## CaZnO2 (Pmmn): lattice parameter c as a function of share of O replaced by S

For CaZnO2 (Pmmn), the share of O replaced by S was sought at which the lattice parameter c equalled 7.549 Å to within 0.060 Å. The lattice parameter c was calculated with MACE-MPA-0 using MACE 0.3.16. The calculations were restricted to 0, 25, 75 and 100 %, and no other settings were available.

The search began at 0 %, where the result was 6.382 Å. Since the first run already lay at an end of the range and fell below the target, the remaining choices lay on a single side. The search moved to 25 %, where the result was 6.675 Å. A straight line through the last two results reached the target at about 100 %. The nearest available setting was 100 %, which gave 7.579 Å. This met the target of 7.549 Å within the tolerance, and no further runs were made.